At which shear strain between [1-100] and [11-20] does the mean nearest-neighbour distance of ZrHfNbS6 (P3m1) reach 2.5133 Å? A deviation of 0.0008 Å is allowed. The runs use PBE+D3(BJ) in VASP. The settings at which a calculation may be performed are restricted to 0, +1.2, +2.4 and +3.6 %.

The first result is 2.5197 Å. It comes from the run at 0 %. The first value was too high. It came from a setting at the end of the range. Every other setting lies on the same side. We try +2.4 % and get 2.5119 Å. One result is above the target, the other below. They come from 0 % and +2.4 %. The next run is at +1.2 %, and it yields 2.5158 Å. The available settings cannot reach 2.5133 Å. The target lies between the results of the neighbours +1.2 % and +2.4 %. Each result is outside the tolerance. The nearer one belongs to +2.4 %: 2.5119 Å. On a straight line, the target would be reached at about +2.0 %.